## Biaxial strain in the (0001) plane as a control on the minimum optical phonon frequency of Pd2TeSe (P-6m2)

We sought the biaxial strain in the (0001) plane at which the minimum optical phonon frequency of Pd2TeSe (P-6m2) reached 75 cm⁻¹ to within 1 cm⁻¹, using PBE calculations in VASP. Runs were possible only at -2, -1, 0, +1 and +2 %.

At -1 %, the first result was 82 cm⁻¹. Too high, with no direction known from one run: the next run was at -2 % and gave 87 cm⁻¹. A linear estimate from the last two runs put the target near +0.4 %, so we ran at 0 %, the closest setting available. It gave 75 cm⁻¹. The value was within the tolerance, which ended the search.

The following table records each run in the sequence in which it was performed.

```
strain (%),min. optical phonon at Γ (cm⁻¹)
-1,82
-2,87
0,75
```